Reaching a wanted volume per atom in TiN (rock salt) by adjusting the share of Ti replaced by Zr

Using PET-OMAD-S in UPET, we search for the share of Ti replaced by Zr at which the volume per atom of TiN (rock salt) equals 10.6 Å³ to within 0.1 Å³. The only settings at which we can run the calculation are 0, 25, 50, 75 and 100 %.

Our first run is made at 0 % and returns 9.3 Å³. The first run was made at one end of the range of settings, and its value came out too low. Only settings on one side of it are left to try, so we turn next to 50 %, which gives 10.7 Å³. Since this is within the tolerance of the target, the search ends at this point. Between the runs, interpolation puts the point of exactly 10.6 Å³ near 46.4 %.